Here's the question: at which pressure does the density of Y3TaO7 (Cmcm) reach 6.58 g/cm³, to within 0.03 g/cm³? We answer it with PET-OMat-S+D3(BJ) calculations in UPET. The runs available to us cover 0, 4, 8 and 16 GPa, and nothing in between.

At 16 GPa, the first calculation comes out at 6.95 g/cm³.

Here is the reasoning. The value is too high, and pressure raises the density. Following that, we pick 8 GPa and get 6.70 g/cm³.

A straight line through the last two runs hits the target at about 4.2 GPa. The nearest available setting is 4 GPa, and there we get 6.56 g/cm³.

Close enough to 6.58 g/cm³, and the search ends after three runs.